Calculations with PET-OMAD-S in UPET, done for one candidate at a time, are used to find which of 10 crystals of space group I4mm has an elastic constant C44 of 141.7 GPa, within 4.0 GPa. The table below lists the volume per atom of each candidate, taken from earlier calculations.

| candidate | volume per atom (Å³) |
|---|---|
| CuAgRu | 13.790 |
| SrAuGe3 | 21.223 |
| WSiGe | 14.137 |
| TaNbWC3 | 10.749 |
| Ti2VCN2 | 9.181 |
| SrCuGe3 | 19.535 |
| SrAgGe3 | 21.432 |
| ZrTiVN3 | 10.011 |
| Cu2AgAuSn2 | 17.677 |
| TiTaVC3 | 9.922 |

Earlier results for crystals of space group I4mm show that those with a larger volume per atom mostly have a lower elastic constant C44. This guides the choice of candidates.

The search begins with Cu2AgAuSn2, which gives 10.6 GPa. This is too low, so a crystal with a smaller volume per atom comes next: TiTaVC3, whose volume per atom is 9.922 Å³. It gives 136.0 GPa. From a linear estimate through the last two results, the target lies near a volume per atom of 9.570 Å³. The closest remaining candidate is Ti2VCN2, at 9.181 Å³, which gives 139.1 GPa. With this crystal found, the search is complete after three runs.